The aim is to find the strain along [1-100] under uniaxial stress at which SnS2 (CdI2 type) has a mean nearest-neighbour distance of 2.553 Å, to within 0.001 Å. Calculations use SevenNet-l3i5+D3(BJ) in SevenNet 0.13.0. Only the settings -2.25, -1.5, -0.75 and 0 % can be computed, and the search is restricted to them.

The search begins at 0 %, which gives 2.580 Å. Setting -1.5 % is tried next and gives 2.562 Å. The choice follows from the last result being too high, since stretching a crystal usually moves its atoms apart. From the last two runs, a linear estimate gives -2.25 %. At -2.25 %, the closest available setting, the result is 2.553 Å. With this, the target is met and the search is complete.